Which of 14 crystals of space group R3 has a band gap of 3.207 eV, within 0.100 eV? The band gap is calculated for one candidate at a time with r2SCAN in GPAW. The candidates and their known mean atomic mass are as follows:

```
candidate      mean atomic mass (u)
Si5Sn3                        62.07
Ge4P7N                        43.45
Zn3Al2S6                      40.22
AlGaIn2S6                     51.87
Ru4Si3Pb                      86.97
Cd3SeS2                       80.05
Ni6IrRuSi6Ge2                 59.95
Co3IrSi3Ge                    65.74
Al3Pd4Pb                      89.23
AlFe2BiO6                     44.36
Cr4Se3S3                      54.11
Sc2AlBiO6                     42.19
ScAl2InO6                     30.97
Cd2Ge2N3Cl3                   51.85
```

In crystals of space group R3, mean atomic mass and band gap mostly move in opposite directions, according to earlier results. So a higher mean atomic mass points to a smaller band gap. This guides the choice.

The search starts with Al3Pd4Pb. The result is 0.000 eV. The result lies below the target. Next is AlGaIn2S6, with a lower mean atomic mass of 51.87 u. It gives 1.396 eV. The result is below the target, so a crystal with a lower mean atomic mass comes next. This is ScAl2InO6, with 30.97 u. Its result is 4.132 eV. By a straight line through the last two results, the target lies near a mean atomic mass of 38.04 u. Zn3Al2S6 comes closest among the rest (40.22 u) and gives 3.179 eV. This crystal meets the target of 3.207 eV. The search stops here.